## GeBi2Te2S2 (single layer): finding the strain along the line at right angles to a shortest lattice vector under uniaxial stress that gives a wanted band gap

This entry tracks a search for the strain along the line at right angles to a shortest lattice vector under uniaxial stress that brings the band gap of GeBi2Te2S2 (single layer) to 0.779 eV, within 0.007 eV, using PBE calculations in GPAW. Calculations are available only at the following settings: 0, +0.8, +1.6 and +3.2 %.

The search begins at 0 %, which gives 0.810 eV. The first run sat at one end of the available settings and its value came out too high. That leaves only the settings on one side, so the next run uses +1.6 %, which gives 0.744 eV.

A straight line through the last two runs reaches the target at about +0.75 %. The nearest available setting is +0.8 %, which gives 0.777 eV. The search is finished: the result lies within the tolerance, reached in three runs.

The table below lists every run described above, in the order in which they were made.

| strain (%) | band gap (eV) |
|---|---|
| 0 | 0.810 |
| 1.6 | 0.744 |
| 0.8 | 0.777 |